For Al4GaInN6 (P3m1), the pressure is sought at which the lattice parameter a comes to 3.1560 Å within 0.0030 Å. The runs use PBEsol in VASP. Calculations are available only at the following settings: 0, 2.5, 5, 7.5 and 10 GPa.

The search begins at 0 GPa, with a result of 3.1855 Å.

Because pressure usually shortens the lattice parameters and the value so far is too high, 2.5 GPa is the setting to try next. It gives 3.1713 Å.

A straight line through the two latest runs gives about 5.2 GPa. Rounded to the nearest setting, 5 GPa, the run yields 3.1579 Å.

The target of 3.1560 Å is thus met within the tolerance, and the search stops here.

All runs, in the order performed, are collected in the table below.

```
pressure (GPa),a (Å)
0,3.1855
2.5,3.1713
5,3.1579
```